## Search over biaxial strain in the (001) plane for a chosen in-plane stress of Ba3TiAl2O8 (Cm)

This search looks for the biaxial strain in the (001) plane at which the in-plane stress of Ba3TiAl2O8 (Cm) equals -1.130 GPa within 0.200 GPa. Each run is a PBEsol calculation in Quantum ESPRESSO 7.5. In this workflow I am limited to the settings -1, -0.5, +0.5 and +1 %.

Starting at -0.5 %, I get -0.761 GPa.

The value so far is too high. Since more stretching needs more tensile stress, I moved to -1 %, which gave -1.552 GPa. Neither -1 % nor -0.5 % is close enough, although the target of -1.130 GPa lies between their results and no setting sits between them. The better of the two is -0.5 % at -0.761 GPa. Drawing a straight line between the two results, I estimate about -0.73 %.